The target is a mean nearest-neighbour distance of 1.9924 Å for Al5InSbN5 (P3m1), with a tolerance of 0.0005 Å. The biaxial strain in the (0001) plane is varied between runs, each calculated with MACE-MPA-0 in MACE 0.3.16. At settings other than -2, -1, 0, +1 and +2 %, no runs could be done.

The search begins at +2 %, where the result is 1.9972 Å. The current result is too high, and stretching a crystal usually moves its atoms apart. This fixes the side on which the next setting is chosen. At 0 % the calculation gives 1.9925 Å. With this value the tolerance is met, and the search is complete.